The goal is to find, among 8 films that contain yttrium, a crystal whose ionisation energy is 4.5 eV to within 0.1 eV. The ionisation energy was computed with LAK in VASP 6.6.1, candidate by candidate. Before these calculations, the structures had been relaxed with PBE, which is another method.

Here is the band gap for each candidate, taken from earlier calculations:

\begin{tabular}{lrrr}
\hline
candidate & crystal structure & film & band gap (eV) \\
\hline
LaYSc2In2N6(110) & – & 10 Å, La at the surface & 0.823 \\
Y2Si2O7(110) & – & 11 Å, O at the surface & 4.612 \\
Y2Sc3N5(001) & – & 11 Å, Y at the surface & 0.616 \\
Y2Si3N4O3(100) & P-42\_1m & 7.6 Å & 1.823 \\
YTeF(100) & P4/nmm & 12.2 Å & 1.337 \\
Y2Si2SeO6(110) & – & 11 Å, Se at the surface & 4.365 \\
YScInN3(110) & – & 10 Å, Y at the surface & 1.180 \\
Lu2YSc3In3N9(010) & – & 7 Å, Lu at the surface & 1.686 \\
\hline
\end{tabular}

Looking at earlier results for films that contain yttrium, those with a larger band gap tend to have a higher ionisation energy. I used that to pick candidates.

I started with Y2Si2O7(110), which gives 6.7 eV.

That's too high, so next is a crystal with a smaller band gap: Y2Si3N4O3(100), at 1.823 eV. It gives 4.5 eV.

This one meets the target of 4.5 eV, so the search ends here after two runs.